The question here is which pressure brings the density of CsPbCl3 (cubic perovskite) to 5.8 g/cm³ within 0.2 g/cm³, and we address it with PBEsol in the unnamed code. Runs were possible at -2, -1, 0, 1.8, 4.2, 9, 18, 30, 45 and 60 GPa and at no other settings, which limits the question to these points.

Starting at 0 GPa, the calculation returns 4.2 g/cm³. The value so far was too low. Because pressure raises the density, the next run used 9 GPa, which gave 5.2 g/cm³.

From the last two runs, a linear estimate puts the target at roughly 14.4 GPa. At 18 GPa, the closest setting available, the result is 5.8 g/cm³. The value is therefore acceptable, and the search concludes after three runs in total.